### What share of Zn replaced by Cd gives ZnTe (zinc blende) the mean nearest-neighbour distance we are after

To find the share of Zn replaced by Cd at which ZnTe (zinc blende) has a mean nearest-neighbour distance of 2.7461 Å (within 0.0200 Å), I did a series of PBEsol runs with the unnamed code. The set-up only allows runs at 0, 25, 50, 75 and 100 %, so I can't check any intermediate values.

I started at 50 %, which gave 2.6833 Å. Since the result is below the target and one run says nothing about the direction, I ran a second calculation at 0 %, which came to 2.6269 Å. Moving that way made matters worse, so the next run was on the other side, at 75 %, and it came out at 2.7068 Å. The change was in the right direction, only too small. The next run, further on at 100 %, gave 2.8098 Å. None of the available settings gets within the tolerance. The target of 2.7461 Å sits between the results for 75 % and 100 %, adjacent settings, and the better of them is 75 % with 2.7068 Å. A linear interpolation suggests the target would be reached at about 85 %.